The aim is to identify which of 8 films that contain mercury has an ionisation energy of 5.328 eV, within 0.020 eV. The ionisation energy is calculated for one candidate at a time with LDA in the unnamed code. The mean nearest-neighbour distance of each candidate is known from earlier calculations and is listed below.

| candidate | crystal structure | film | mean nearest-neighbour distance (Å) |
|---|---|---|---|
| ZnHg2Te2Se(010) | – | 13 Å, Se at the surface | 2.567 |
| Cd2HgSeS2(010) | Cm | 4.1 Å | 2.444 |
| Mg2CdHg2Te3S2(010) | Cm | 6.5 Å | 2.557 |
| ZnHg2Te2S(010) | – | 13 Å, S at the surface | 2.513 |
| ZnHg2Te3(010) | – | 13 Å, Te at the surface | 2.648 |
| Zn2CdHg2Te5(010) | Cm | 4.4 Å | 2.605 |
| Be2Cd2HgTe5(11-20) | R3m | 4.3 Å | 2.517 |
| Hg2AsI(11-20) | R3m | 4.4 Å | 2.570 |

The choice of candidates is guided by earlier results for films that contain mercury, in which a larger mean nearest-neighbour distance mostly goes with a lower ionisation energy.

A first calculation for Be2Cd2HgTe5(11-20) gave an ionisation energy of 5.603 eV. Since the value was above the target, Hg2AsI(11-20) was tried next, with a larger mean nearest-neighbour distance of 2.570 Å. The result was 5.806 eV. Contrary to expectation, Hg2AsI(11-20) gave a result further from the target, so the mean nearest-neighbour distance cannot serve as the sole guide. Further candidates are considered. To bring the value down, the search moved to a larger mean nearest-neighbour distance: ZnHg2Te3(010), with 2.648 Å, gave 5.034 eV. A straight line through the last two results put the target at a mean nearest-neighbour distance of about 2.618 Å. Of the remaining candidates, Zn2CdHg2Te5(010) came nearest (2.605 Å) and gave 5.320 eV. This crystal reproduces 5.328 eV within the tolerance and is therefore the one that was looked for.